For In5Sn (C2/m), the biaxial strain in the (010) plane giving a strain normal to the plane of −2.21 % (within 0.20 %) is determined by a series of PBEsol runs in VASP. No settings other than -1.5, -0.75, +0.75 and +1.5 % were considered in the runs.

Starting at −0.75 %, a value of 0.95 % is obtained. It is known that a crystal that is stretched in a plane usually gets thinner across it. As the current value is too high, +1.5 % is run next and gives −2.11 %. This is within the tolerance, and the search is ended.